### Locating the strain along [111] under uniaxial stress at which MnCoRhGe (F-43m) attains a given magnetocrystalline anisotropy per volume

Calculations with PBEsol in VASP are used to locate the strain along [111] under uniaxial stress at which the magnetocrystalline anisotropy per volume of MnCoRhGe (F-43m) reaches -0.133 MJ/m³ to within 0.020 MJ/m³. Runs are limited to -2, -1, 0, +1 and +2 %, and no intermediate settings are available.

At -2 %, the starting point, the result is -0.245 MJ/m³. A value that is too low at the outermost setting leaves only one direction for the search. The next run therefore used 0 %, and the value obtained was 0.000 MJ/m³. The last two results define a straight line that meets the target at about -1.1 %. At -1 %, the nearest setting available, the value is -0.119 MJ/m³. The result is within the tolerance of the target value, so no further runs are needed.

The following table collects all of these runs in the sequence in which they were performed.

| strain (%) | magnetic anisotropy per volume, positive for an easy axis (MJ/m³) |
|---|---|
| -2 | -0.245 |
| 0 | 0.000 |
| -1 | -0.119 |